Density of Ti (hcp) as a function of share of Ti replaced by Ag

The target is a density of 6.2 g/cm³ ± 0.3 g/cm³ for Ti (hcp). The required share of Ti replaced by Ag is found from PBEsol runs in VASP. Calculations are available only at 0, 25, 62.5, 75 and 100 %.

Starting at 62.5 % gives 8.6 g/cm³.
The result lies above the target. To find the direction, we calculate at 25 % and obtain 6.3 g/cm³.
This meets the target of 6.2 g/cm³ within tolerance, ending the search after two runs.